ZnGa2SiO6 (P-6m2): adjusting pressure to reach a given density

At what pressure does ZnGa2SiO6 (P-6m2) have a density of 5.459 g/cm³, to within 0.020 g/cm³? I find out with calculations in VASP, using rev-vdW-DF2. The available settings are limited to 0, 2, 4 and 8 GPa. No other settings can be run.

The run at 2 GPa comes first and gives 5.225 g/cm³. I next try 4 GPa, because the current value is too low and pressure raises the density. The run gives 5.310 g/cm³.

From the last two runs, a straight line points to about 7.5 GPa. At 8 GPa, the nearest available setting, the result is 5.454 g/cm³. This result lies close enough to 5.459 g/cm³, and the search ends after three runs.